The aim was to identify which of 14 crystals of space group P-6m2 that contain molybdenum had a density of states near the Fermi level of 1.05 states/eV per atom within 0.02 states/eV per atom. Candidates were calculated one after the other with PBE in GPAW. The following table contains the mean atomic mass of all candidates, which was known in advance.

```
candidate  mean atomic mass (u)
MnMoCS                     48.7
Ni4WMo3                    88.3
TiCu2Mo                    67.7
Ru6WMo                    110.8
TiMoSi2                    50.0
TiMoCS                     47.0
KAgMo2C2                   60.5
NbNi6Mo                    67.6
ZrMoCS                     57.8
Mg2MoAs2F                  52.2
Ru5Mo                     100.2
Fe3Mo3Sn2                  86.6
Co6WMo                     79.2
Mg2MoN2F                   31.9
```

Earlier results for crystals of space group P-6m2 that contain molybdenum showed that those with a higher mean atomic mass mostly had a higher density of states near the Fermi level. This trend guided the choice of candidates.

1. First, 0.39 states/eV per atom was obtained for Mg2MoN2F.
2. This result was too low, so a crystal with a higher mean atomic mass was taken next: Fe3Mo3Sn2, with 86.6 u, gave 0.53 states/eV per atom.
3. As the result was too low, Ru6WMo followed, with a higher mean atomic mass of 110.8 u. It gave 1.05 states/eV per atom.

The search among crystals ended here, as this candidate matched the target within the tolerance.